The mean nearest-neighbour distance of Cu3AsSe4 (I-42m) depends on the pressure. We look for the pressure that gives 2.336 Å, within 0.002 Å. For this we run LDA calculations in GPAW. Settings in between cannot be run. The allowed settings are 0, 1.5, 3 and 6 GPa.

At 0 GPa, the first run gives 2.351 Å.

The result so far is too high. We know that pressure usually brings the atoms closer together. So the next run uses 3 GPa. It gives 2.324 Å.

Draw a straight line through the last two results. It meets the target near 1.7 GPa. The closest setting we can use is 1.5 GPa, which gives 2.337 Å.

The result agrees with 2.336 Å within the tolerance. The search ends after three runs.